This search looks for the biaxial strain in the (11-20) plane at which the band gap of LaAlO3 (R-3c) equals 3.96 eV within 0.03 eV. Each run is a PBEsol calculation in VASP. The available settings are 0, +1, +2 and +3 %. I cannot run the calculation at any other value.

The first run, at +2 %, gives 3.38 eV.

Since the result is too low and one point does not show the direction, I add a run at 0 %. It yields 3.95 eV. That is within the tolerance, so the search stops here.